We want the biaxial strain in the (001) plane at which TiSnPb2O6 (I4mm) has a density of 8.68 g/cm³. A deviation of up to 0.01 g/cm³ is acceptable. The calculations use r2SCAN in VASP. The calculations are limited to the settings -0.8, 0, +0.8 and +1.6 %.

Step 1: run at +0.8 %. The value is 8.54 g/cm³.

Physics helps here: stretching a crystal usually lowers its density. The current value is too low. So we move to -0.8 %. Its result is 8.68 g/cm³.

This is within the tolerance. The search ends here.